## ZnS (wurtzite): setting the lattice parameter a by adjusting the share of S replaced by Te

The question was at which share of S replaced by Te the lattice parameter a of ZnS (wurtzite) reaches 3.81 Å, to within 0.01 Å. I've tried to answer it with r2SCAN calculations in the unnamed plane-wave code. I should mention that I'm limited to 0, 5.56, 12.5 and 25 %, and runs at any other setting aren't possible.

The first run, at 25 %, gave 3.94 Å. The first run used a setting at one end of the range, and its result was too high. That leaves only the settings on one side, so I tried 5.56 % next, which gave 3.83 Å. A linear estimate from the last two points puts the target at roughly 2.0 %, so the next run was at 0 %, the closest available setting, giving 3.81 Å. That falls within the tolerance, so no further runs were needed.

The table below gathers all of those runs, in the order they were made.

```
share replaced (%)  a (Å)
25                   3.94
5.56                 3.83
0                    3.81
```